### Screening crystals that contain selenium for a target minimum direct gap

The task was to identify which of 14 crystals that contain selenium has a minimum direct gap of 2.6 eV within 0.1 eV. The minimum direct gap was computed successively for individual candidates with HSE06 in VASP. Structural relaxation had been carried out beforehand using PBE.

For all candidates, the mean atomic mass is known in advance, as listed below.

| candidate | structure | mean atomic mass (u) |
|---|---|---|
| CdHg2Te2Se | I-4m2 | 141 |
| Sc2SeO2 | I4/mmm | 40 |
| ZnHgSiSe4 | I-4 | 87 |
| ZnSe2 | Pa-3 | 74 |
| Mg2Zn3Se5 | R3m | 64 |
| MgHgTeSe | R3m | 108 |
| MnSe | NiAs type | 67 |
| ZnSnTeSe | P3m1 | 98 |
| MgPb2SeS2 | Imm2 | 97 |
| CdHg2Se3 | P3m1 | 125 |
| BaZrAl2Se6 | I-42m | 76 |
| Cd4SeS3 | Amm2 | 78 |
| MgHgTeSe | Pmm2 | 108 |
| GePb4Te2Se3 | Cm | 139 |

Earlier results establish a tendency within crystals that contain selenium: those with a higher mean atomic mass mostly have a smaller minimum direct gap. The candidates were chosen with this in mind.

1. The calculation for MgHgTeSe (Pmm2), taken first, gives 1.1 eV.
2. The value lies below the target. The next candidate, Mg2Zn3Se5, has a lower mean atomic mass of 64 u and gives 2.5 eV.

This agrees with the target of 2.6 eV within the tolerance, so this crystal is the one sought, identified after two runs.